My question here is simple: what strain along [0001] under uniaxial stress brings the minimum direct gap of MgO (P6_3/mmc) to 3.252 eV, give or take 0.005 eV? To find out, I ran PBE calculations in VASP. The settings available to me were limited to 0, +0.75, +1.5 and +2.25 %.

I began with +2.25 %, which gives 3.186 eV.

Because I had started at an extreme setting and fallen short, there was only one direction left to go. I moved to +1.5 % and obtained 3.218 eV.

By a straight line through the last two points, the target should lie around +0.70 %. At +0.75 %, the nearest setting, the result is 3.250 eV.

That is close enough to the target of 3.252 eV, so the search ends after three runs.

The following table collects each of the runs mentioned so far, from first to last.

| strain (%) | minimum direct gap (eV) |
|---|---|
| 2.25 | 3.186 |
| 1.5 | 3.218 |
| 0.75 | 3.250 |